Using PET-MAD-S 1.6 in UPET, runs on Hf3N4 (Fd-3m) are made at several values of share of Hf replaced by Zr until the mean nearest-neighbour distance comes to 2.1014 Å, within 0.0010 Å. Only the settings 0, 33.3, 66.7, 83.3 and 100 % were available for the calculations.

At 66.7 %, the result was 2.1180 Å.

As the value is too high and the direction is not yet known, a second point was calculated at 0 %. The result was 2.1020 Å. The target is thus met within the tolerance, and the search concludes.